### Finding the biaxial strain in the (001) plane that gives GaIn2P3 (Cm) the wanted mean nearest-neighbour distance

We look for the biaxial strain in the (001) plane at which GaIn2P3 (Cm) has a mean nearest-neighbour distance of 2.423 Å, within 0.001 Å, and run PET-OMAD-S calculations in UPET to find it. We pick the answer from -1.5, -1, -0.5 and 0 %, because those are the only settings we can run.

We begin with 0 %, which gives 2.432 Å. The current value is too high. Physics tells us that stretching a crystal usually moves its atoms apart. On that basis we pick -0.5 % next and get 2.428 Å. A straight line through the last two points meets the target at roughly -1.12 %. At -1 %, the nearest setting, we get 2.424 Å. We reach the target with -1 %, which gives 2.424 Å.